AlGa2Sb3 (Imm2): tuning the mean nearest-neighbour distance through the strain along [100] under uniaxial stress

The task is to find the strain along [100] under uniaxial stress that brings the mean nearest-neighbour distance of AlGa2Sb3 (Imm2) to 2.6390 Å, within 0.0009 Å. Each run is a calculation with PBEsol in VASP. Runs are possible at -3, -2, -1 and 0 %, and at no other setting.

A first calculation at -1 % yields 2.6455 Å.
So far the result is too high. It is known that stretching a crystal usually moves its atoms apart. The search therefore moves to -2 %. The value there is 2.6387 Å.
The result is close enough to 2.6390 Å. The search is complete after two runs.